Calculations with MACE-MPA-0 in MACE are used to identify which of 13 crystals that contain gallium reaches a formation energy of -0.2648 eV/atom, within 0.0400 eV/atom, by taking the candidates one at a time.

From earlier calculations, we know the mean nearest-neighbour distance of each candidate. The values are collected in the table below.

| candidate | structure | mean nearest-neighbour distance (Å) |
|---|---|---|
| AlGa2InP4 | Cm | 2.4026 |
| ZnGaAuO4 | R3m | 2.0276 |
| Y2GaInO6 | R3 | 2.1028 |
| Zn2GaAgS4 | Aem2 | 2.3457 |
| Ga5As4P | R3m | 2.4517 |
| Ga2In4Sb2AsP3 | Cm | 2.5502 |
| Ga3Sb2P | C222_1 | 2.4877 |
| Al3GaSb4 | I-42m | 2.6866 |
| Ga4As3P | Pc | 2.4308 |
| GaIn3P4 | R3m | 2.5134 |
| AlGa3As2P2 | Amm2 | 2.4116 |
| GaAg2BiO4 | P-3m1 | 2.1322 |
| Al3GaIn2Sb6 | Cm | 2.7078 |

Among crystals that contain gallium, a larger mean nearest-neighbour distance has mostly gone together with a higher formation energy in earlier results, and the search uses this to decide which candidate to try.

1. The search begins with Ga4As3P, which yields -0.3730 eV/atom.
2. The result falls short of the target. We therefore choose Ga5As4P, with its larger mean nearest-neighbour distance of 2.4517 Å, and the calculation gives -0.3622 eV/atom.
3. Because the last value is too low, the next candidate should have a larger mean nearest-neighbour distance. Ga3Sb2P, at 2.4877 Å, is chosen and yields -0.2278 eV/atom.

This crystal is therefore the one the search was looking for.